## Ba3In2O6 (I4/mmm): the strain along [001] under uniaxial stress required for a specified mean nearest-neighbour distance

The aim was to find the strain along [001] under uniaxial stress at which the mean nearest-neighbour distance of Ba3In2O6 (I4/mmm) reached 2.2904 Å within 0.0020 Å. This was determined from PBE calculations in CP2K 2026.2. The grid of settings comprised -2.4, -1.2, 0, +1.2 and +2.4 % only.

A first calculation was made at +2.4 % and gave 2.3007 Å. The value obtained so far was too high. Since stretching a crystal usually moves its atoms apart, the next run used +1.2 %, which gave 2.2914 Å. This lay close enough to the target of 2.2904 Å, and the search stopped after two runs.